Finding the biaxial strain in the (001) plane that gives AuPdPb4 (I422) a chosen in-plane stress

Our target is an in-plane stress of 1.51 GPa for AuPdPb4 (I422), with a tolerance of 0.20 GPa. The setting we vary is the biaxial strain in the (001) plane, and each run uses PET-MAD-S 1.6 in UPET 0.3.1. In this workflow the setting can take the values -2.4, -1.2, +1.2 and +2.4 % and nothing in between.

The first run, at -2.4 %, gives -1.57 GPa. The current value is too low. Since more stretching needs more tensile stress, the next setting has to lie on the side that corrects this, which is +1.2 %. It gives 0.76 GPa. Fitting a straight line to the last two runs places the target at about +2.4 %. We take +2.4 %, the nearest available setting, which yields 1.56 GPa. This meets the target within the tolerance, and the search is complete after three runs.